We determine at what biaxial strain in the (010) plane the mean nearest-neighbour distance of FeCoB2 (Pmn2_1) comes to 1.943 Å within a tolerance of 0.001 Å. The calculations are carried out with SevenNet-0 in SevenNet. Within the present set of calculations, the setting can take only the values -1.5, -1, -0.5 and 0 %, and values in between are not accessible.

The first run, at 0 %, gives 1.949 Å. As the current result is too high and stretching a crystal usually moves its atoms apart, the search continues on the side this indicates, with -1 %. That run gives 1.943 Å. That is close enough to the target, so the search stops at this point, having taken two runs.